The question here is which of 11 films with (001) faces that contain iodine has a band gap of 3.840 eV, within 0.040 eV, with the band gap calculated for one candidate at a time at the PBE level in GPAW 26.7.0.

Previous calculations have established the mean nearest-neighbour distance for each candidate, and the table that follows gathers these results.

| candidate | crystal structure | film | mean nearest-neighbour distance (Å) |
|---|---|---|---|
| TlI(001) | – | 8 Å, Tl at the surface | 3.22 |
| RbI(001) | – | 8 Å, Rb at the surface | 3.66 |
| KNa2I3(001) | – | 11 Å, Na at the surface | 3.33 |
| CsI(001) | – | 8 Å, Cs at the surface | 3.82 |
| BaI2(001) | Pnma | 21.7 Å | 3.51 |
| KI(001) | – | 8 Å, K at the surface | 3.46 |
| SrI2(001) | Pnma | 12.8 Å | 3.23 |
| NaI(001) | rock salt | 12.8 Å | 3.21 |
| CsI3(001) | Pnma | 10.5 Å | 3.19 |
| Cs2KI3(001) | – | 11 Å, Cs at the surface | 3.60 |
| Rb2KI3(001) | – | 11 Å, Rb at the surface | 3.59 |

Since earlier results for films with (001) faces that contain iodine show that those with a larger mean nearest-neighbour distance mostly have a larger band gap, the mean nearest-neighbour distance of each candidate offered a guide to where its band gap would lie.

The first candidate is TlI(001), whose band gap comes out as 2.999 eV.

Since the target is undershot, the next candidate is BaI2(001), whose mean nearest-neighbour distance is larger at 3.51 Å, and it returns 3.515 eV.

A straight line through the last two results puts the target at a mean nearest-neighbour distance of about 3.69 Å. Of the remaining candidates, RbI(001) comes nearest with 3.66 Å, and it gives 3.815 eV.

This value matches the target of 3.840 eV within the tolerance, so this crystal is the one sought.